The share of P replaced by S is varied until the distance to the site's neighbours of TaNbP2 (Pmm2) lies within 0.0004 Å of 2.5193 Å. The distance to the site's neighbours is obtained with PBEsol in VASP 6.6.1. Only the settings 0, 6.25, 12.5 and 25 % are available for calculation.

At 12.5 %, the first run yields 2.5168 Å. The value lies too low. To find which way to go, the next run is at 6.25 %, and it gives 2.5196 Å. With 2.5196 Å, the run at 6.25 % meets the target of 2.5193 Å. The search used two runs.